We search 14 crystals of space group R3 for a crystal whose density is 5.570 g/cm³ to within 0.200 g/cm³. Each candidate is calculated separately with PBEsol, using VASP.

For all candidates, the mean atomic mass is known in advance:

| candidate | mean atomic mass (u) |
|---|---|
| TiZnSb2S6 | 55 |
| LuYScAlO6 | 43 |
| PtBiSb | 175 |
| TiNi4Si3 | 46 |
| TiCo2BiO6 | 47 |
| Hf2FeNiO6 | 57 |
| ScAlGa2S6 | 40 |
| LiNbO3 | 30 |
| Fe3MoGe4 | 69 |
| Li2IrReO6 | 49 |
| Ni4Sb3S5 | 63 |
| KLiTaNbSe6 | 79 |
| AlGa5N6 | 38 |
| CaAlSnBO6 | 29 |

For crystals of space group R3, earlier results suggest that the density is mostly higher where the mean atomic mass is higher. We use this as a guide.

The first candidate is Hf2FeNiO6, and its density comes out as 8.421 g/cm³.

This is too high, so we move to a crystal with a lower mean atomic mass: LiNbO3, with 30 u. It gives 4.322 g/cm³.

A linear estimate from the last two results places the target near a mean atomic mass of 38 u. The nearest remaining candidate is AlGa5N6 (38 u), which yields 5.674 g/cm³.

That is within the tolerance, so the search ends with this crystal.